### Li2O (antifluorite): setting the minimum direct gap by adjusting the biaxial strain in the (001) plane

The aim was a minimum direct gap of 6.79 eV for Li2O (antifluorite), within 0.03 eV, by adjusting the biaxial strain in the (001) plane. All runs were HSE06 calculations in VASP 6.6.1. Bear in mind that the structures were relaxed with a different method, PBEsol, before these runs. The calculations can only be run at -2, -1, 0, +1 and +2 %.

The first run, at 0 %, gave 7.13 eV. Too high, then, though from one point there's no telling which way to go. I therefore did a second run at +1 %, which came out at 6.96 eV. Fitting a straight line to the last two runs points to about +2.0 %. The run at +2 %, as close to that as the settings allow, gave 6.80 eV. That falls within the tolerance, so no further runs were needed.